Searching for a wanted density across crystals of space group P3m1 that contain carbon

The task is to pick, from 11 crystals of space group P3m1 that contain carbon, a crystal whose density is 3.7 g/cm³, give or take 0.1 g/cm³. Each candidate is calculated in turn with PBE, using VASP. For each candidate, the mean atomic mass is already available. The table below lists it.

```
candidate  mean atomic mass (u)
Si5C3                     22.06
BC7                       11.86
ZnAs2C                    56.81
SiC5                      14.69
Sn5C                     100.93
Si5GeC6                   23.76
Si2C                      22.73
Si4C3                     21.20
Hf5C3                    116.06
SiC                       20.05
CaBeBC                    17.98
```

Among crystals of space group P3m1 that contain carbon, a higher mean atomic mass mostly goes together with a higher density, as earlier results show. This gives us a useful hint for choosing the next candidate.

First we take SiC5, for which the density is 3.3 g/cm³. Since the value is too low, a crystal with a higher mean atomic mass is chosen next. This is Si5C3, with 22.06 u, and it gives 3.0 g/cm³. The result for Si5C3 moved away from the target, against the rule of thumb. So the mean atomic mass is not all that matters here. We continue the search. Since the value is too low, a crystal with a higher mean atomic mass is chosen next. This is Si5GeC6, with 23.76 u, and it gives 3.7 g/cm³. This matches the target of 3.7 g/cm³, so this crystal is the one we were looking for. The search took three runs.